The question is at which pressure the band gap of AlGaIn2S6 (P-6m2) equals 0.655 eV, to within 0.010 eV. It is answered by PBE calculations carried out in ABINIT. The geometries are those obtained from an earlier relaxation with PBEsol. Runs are available only at the following settings: 0, 1, 2 and 4 GPa.

The first run is made at 0 GPa and gives 0.407 eV.

The initial run, at the outermost available setting, gave a value that is too low. One side of the range is left. 1 GPa is tried next and yields 0.476 eV.

From a linear estimate the target lies at about 3.6 GPa. At 4 GPa, the nearest available setting, the value is 0.661 eV.

This value lies within the tolerance around the target of 0.655 eV, so the search stops here.